Progress on finding the biaxial strain in the (001) plane that gives BaPd2 (cubic Laves) the wanted density

The question for this part of the work was at what biaxial strain in the (001) plane the density of BaPd2 (cubic Laves) comes to 8.861 g/cm³, within 0.008 g/cm³. We answered it with r2SCAN calculations in GPAW. The calculations could only be carried out at 0, +0.8, +1.6 and +2.4 %, so the answer has to be read from these settings.

At 0 %, the first calculation returned 8.905 g/cm³.

The value obtained so far was too high, and since stretching a crystal usually lowers its density, the search moved to +0.8 %, which gave 8.856 g/cm³. The result matches the target of 8.861 g/cm³ within the tolerance, and with two runs made the search was finished.